Which shear strain between [110] and [001] brings the minimum direct gap of AlP (zinc blende) to 3.20 eV, within 0.01 eV? Calculations with PBE+D3, carried out in PySCF 2.15.1, settle this. A separate relaxation with PBEsol supplied the crystal structures. Runs are possible at 0, +0.75, +1.5 and +2.25 % and at no other setting.

We begin at +1.5 %. The result is 3.15 eV. With the value below the target, a probe at +0.75 % follows. It returns 3.19 eV. This lies within the tolerance. The search ends here.